Goal: find the biaxial strain in its plane at which the band gap of BiSbS3 (single layer) equals 0.687 eV to within 0.010 eV. Method: WC calculations in FLEUR MaX-R8.1. The structures used here are not relaxed with the same method. They were relaxed earlier with PBE. For this question, the set of allowed settings is fixed: -1.6, -0.8, 0, +0.8 and +1.6 %.

Starting at +1.6 %, the calculation gives 0.629 eV. The result of the first run, made at the edge of the range of settings, was below the target. This leaves settings on one side only. Of these, +0.8 % is run next, with the result 0.693 eV. This is within the tolerance, so the search ends. Exactly 0.687 eV would lie at about +0.875 %, by interpolation between the runs.